Finding the biaxial strain in the (001) plane at which HfWTe8 (P422) reaches a given volume per atom

The target is a volume per atom of 29.3 Å³ for HfWTe8 (P422), within 0.1 Å³, and the setting to find is the biaxial strain in the (001) plane. The runs used MACE-MPA-0 in MACE. The setup allows runs at -2.25, -1.5, -0.75 and 0 % and at no other settings.

At 0 %, the first run gives 30.1 Å³.

The value so far is too high. Since stretching a crystal usually gives it more volume, the next run was -1.5 %, which gave 29.3 Å³.

That is close enough to 29.3 Å³, so no further runs are needed.